For Rb3Ca2Cl7 (I4/mmm), we searched for the biaxial strain in the (110) plane yielding a volume per atom of 31.8 Å³ within 0.1 Å³, with each run calculated at the PBEsol level in VASP 6.6.1. Runs can be carried out only at -2, -1, 0, +1 and +2 %, with no intermediate settings.

Starting at 0 %, we obtain 31.5 Å³. With the current value too low, the choice of the next setting follows from the fact that stretching a crystal usually gives it more volume. Accordingly, +2 % is calculated next and yields 32.2 Å³. A straight line through the last two runs reaches the target at about +0.9 %. The nearest available setting is +1 %, which gives 31.8 Å³. The value is within the tolerance, which ends the search.